The question is at what biaxial strain in the (001) plane the in-plane stress of WMoO6 (P4mm) equals 4.15 GPa, give or take 0.90 GPa. Each run is an LDA calculation in SIESTA. The choice is limited to -2, -1, +1 and +2 %. Settings in between can't be run.

The first run, at -2 %, gives -8.63 GPa. We are too low at the moment. Since more stretching needs more tensile stress, -1 % is the sensible next step. It comes out at -4.50 GPa. A linear estimate from the last two points puts the target near +1.1 %. We run the closest available setting, +1 %, and get 4.62 GPa. Good enough. The search is finished.